I want to find the shear strain between [010] and [001] at which Si2GeN4 (Imma) has a minimum direct gap of 2.90 eV, within 0.01 eV. For this, I run LAK calculations in VASP 6.6.1. All structures used here had first been relaxed with PBEsol. The protocol allows runs at 0, +1.12, +2.25 and +3.38 % and at no other settings.

The first run, at 0 %, gives 2.95 eV.

The first run, at the extreme end of the available settings, gave a result that was too high, so only the settings on one side of it remain. I continue with +2.25 %, which gives 2.90 eV. The result lies within the tolerance. I end the search after two runs.